At which strain along a shortest lattice vector under uniaxial stress does the electron affinity of BiSbTeSe2 (single layer) reach 4.704 eV, within 0.010 eV? Answered by PBE+D3(BJ) calculations in GPAW. Only 0, +1, +2 and +4 % are available as settings.

First run at +2 %: 4.764 eV. The result is too high. To find the direction, a run at +1 % follows: 4.706 eV. This is within tolerance, and the search ends after two runs.